Tuning the mean nearest-neighbour distance of HfTi2SiO8 (C2/m) by biaxial strain in the (001) plane

I want the biaxial strain in the (001) plane at which the mean nearest-neighbour distance of HfTi2SiO8 (C2/m) reaches 1.8722 Å, within 0.0010 Å. I calculate it with MACE-MPA-0 in MACE. Runs are possible at -2, -1, 0, +1 and +2 % only.

First run, at 0 %: 1.8782 Å. Current result: too high. Because stretching a crystal usually moves its atoms apart, the next setting is −1 %. It gives 1.8724 Å. This result is within the tolerance, so no further runs are needed.